This section looks for the shear strain between [1-100] and [0001] at which the band gap of GaN (wurtzite) comes to 1.748 eV (to within 0.008 eV). The calculations use PBEsol in VASP 6.6.1. Runs are possible at 0, +1.8, +3.6 and +5.4 % and at no other settings.

We begin at 0 %, which gives 1.901 eV.

With the first setting already at the limit of the range and its result too high, every remaining candidate lies on one side. Next in line is +3.6 %, with a result of 1.808 eV.

A straight line through the last two runs reaches the target at about +5.9 %. The nearest available setting is +5.4 %, which gives 1.746 eV.

Since this is close enough to 1.748 eV, the search ends at this point.